I looked for the biaxial strain in the (001) plane at which the density of In2BSbAs2 (Imm2) reaches 5.903 g/cm³, within 0.007 g/cm³, by calculating it with PET-OMAD-S in UPET 0.3.1. Only -2.25, -1.5, -0.75 and 0 % can be used as settings.

At 0 %, the first calculation yields 5.858 g/cm³.

The value so far is too low. Since stretching a crystal usually lowers its density, I moved to −0.75 %, which gave 5.901 g/cm³. That is close enough to the target of 5.903 g/cm³, and no further runs were needed.